### Ba2NbFeO6 (P4/mmm): volume per atom against biaxial strain in the (001) plane

Aim: find the biaxial strain in the (001) plane at which Ba2NbFeO6 (P4/mmm) has a volume per atom of 13.65 Å³, within 0.04 Å³. Method: PBE, run in SIESTA 5.4.2. Calculations are limited to -3, -1.5, 0, +1.5 and +3 %.

Starting at +1.5 %, the value comes out at 14.03 Å³.
0 % is tried next because the value so far is too high and stretching a crystal usually gives it more volume. The result is 13.82 Å³.
Drawing a straight line through the last two results puts the target near -1.2 %. At -1.5 %, the nearest available, the value is 13.62 Å³.
That meets the target of 13.65 Å³ within the tolerance, so no further runs are needed.